Question: which of 15 films with (11-20) faces that contain tellurium has an ionisation energy of 5.33 eV, within 0.04 eV? Method: PBE in SIESTA 5.4.2, one candidate per run. PBEsol was used for the preceding structure relaxation. Earlier calculations give the band gap of each candidate. They are listed below.

```
candidate,crystal structure,film,band gap (eV)
CdSiTeC(11-20),P3m1,7.7 Å,0.5
GeTe(11-20),R3m,10.4 Å,0.6
ZnCdTe2(11-20),R3m,6.6 Å,1.8
Zn2HgTe2Se(11-20),P3m1,6.4 Å,1.7
Mn3Cd2Te5(11-20),R3m,4.5 Å,0.5
MnZnTe2(11-20),R3m,6.5 Å,0.2
Zn5TeSe2S2(11-20),R3m,4.0 Å,3.2
Na2Li2TeSe(11-20),R3m,7.1 Å,2.3
MgHgTeSe(11-20),R3m,8.9 Å,1.5
Pb5Te4Se(11-20),R-3m,9.0 Å,0.9
MgCd3Te2S2(11-20),R3m,6.5 Å,1.9
Cd3HgTe3Se(11-20),R3m,6.8 Å,1.5
MnCdTe2(11-20),P3m1,9.0 Å,0.6
CdHg2Te3(11-20),P3m1,9.2 Å,1.1
MgZnTe2(11-20),R3m,6.6 Å,2.1
```

Earlier data on films with (11-20) faces that contain tellurium link the band gap to the ionisation energy. A larger band gap there mostly means a higher ionisation energy. This directs the search. The first run is for ZnCdTe2(11-20). Its ionisation energy is 5.13 eV. Below the target. The search turns to MgZnTe2(11-20), whose band gap is 2.1 eV, a larger value. Its result is 5.34 eV. That is close enough to 5.33 eV. This crystal is the one looked for.